The runs below search 10 crystals of four elements for one with a formation energy of -2.44 eV/atom, within 0.09 eV/atom. Candidates are taken in turn, and each is calculated with LDA in VASP 6.6.1.

The table below gives the mean atomic mass of each candidate, which was already known before the search began.

```
candidate          mean atomic mass (u)
GaIn3SbP3 (R3m)                      79
Zn4SiIBr3 (P-43m)                    73
AlInCu2Se4 (I-4)                     73
Al3Ga3Sb5P (P3m1)                    77
La2TiNbO7 (Ama2)                     48
LiGePO5 (Pnma)                       24
ZnCdAsCl (P3m1)                      72
AlGaIn2O6 (P-6m2)                    42
GeSnPb2C2 (P3m1)                    105
RbCd2AsSe (I-4m2)                    93
```

The choice of candidates followed a trend seen in earlier results for crystals of four elements, where a higher mean atomic mass mostly comes with a higher formation energy.

1. A first calculation, for Al3Ga3Sb5P, returns -0.16 eV/atom.
2. Being above the target, this calls for a lower mean atomic mass. The next candidate is therefore AlGaIn2O6, whose mean atomic mass of 42 u leads to -2.39 eV/atom.

This crystal is therefore the one the search was looking for, found after two runs.